The question for SnSe (single layer) is at which biaxial strain in its plane its mean nearest-neighbour distance reaches 2.6608 Å, within 0.0006 Å. We answer it with LDA calculations in CP2K. We can run the calculation at 0, +1.2, +2.4 and +4.8 %, but not at settings between these values.

Our first calculation was done at 0 %. It gives 2.6632 Å.

The first run already used the setting at the end of the range, and its value came out too high. Only settings on one side remain, so the next run used +1.2 %, which gave 2.6605 Å. This lies close enough to the target value of 2.6608 Å, so no further runs are needed.